This search finds the pressure for which AlB7N8 (Imm2) reaches a lattice parameter b of 22.612 Å, with a tolerance of 0.100 Å. Runs use PET-OMat-S+D3(BJ) in UPET. Calculations can be set up at 0, 2, 4 and 8 GPa and at no other settings.

Run 1 is at 0 GPa: 25.524 Å. The value is too high. Since pressure usually shortens the lattice parameters, the next run uses 4 GPa, which gives 23.620 Å.

From a straight line through the last two points, the target lies near 6.1 GPa. At 8 GPa, the nearest setting, the result is 22.640 Å. This is close enough to 22.612 Å. The search is complete.

For reference, the runs described above are tabulated below in chronological order.

| pressure (GPa) | b (Å) |
|---|---|
| 0 | 25.524 |
| 4 | 23.620 |
| 8 | 22.640 |